The task is to find the biaxial strain in the (10-10) plane at which TaMoS4 (P-3m1) has an in-plane stress of 1.1 GPa, within 0.2 GPa. I use PBE+D3(BJ) calculations in VASP for it. Keep in mind that the setup allows -1.6, -0.8, +0.8 and +1.6 % and nothing else.

Starting at -0.8 %, I get a value of -1.1 GPa. So far the value comes out too low. I choose +1.6 % next because more stretching needs more tensile stress, and it gives 1.9 GPa. Going by a straight line through the last two points, the target lies at about +0.96 %. So I take +0.8 %, the nearest setting, which gives 1.0 GPa. This meets the target 1.1 GPa within the tolerance, so no further runs are needed.

I put all the runs described so far into the following table, in the order I made them.

```
strain (%)  in-plane stress (GPa)
-0.8                         -1.1
1.6                           1.9
0.8                           1.0
```